**Finding the biaxial strain in the (001) plane that gives FeCoNi2 (Pmm2) a chosen volume per atom**

This search looks for the biaxial strain in the (001) plane that gives FeCoNi2 (Pmm2) a volume per atom of 10.93 Å³, to within 0.02 Å³. Each run is an MEAM calculation in LAMMPS 22 Jul 2025. The possible settings are -3, -2, -1 and 0 %. Values between them were not calculated.

The first run is made at -1 %. The result is 11.15 Å³. The last result was too high. In general, stretching a crystal usually gives it more volume. This led to -3 % as the next setting, with a result of 10.93 Å³. This is within the tolerance, and the search ended.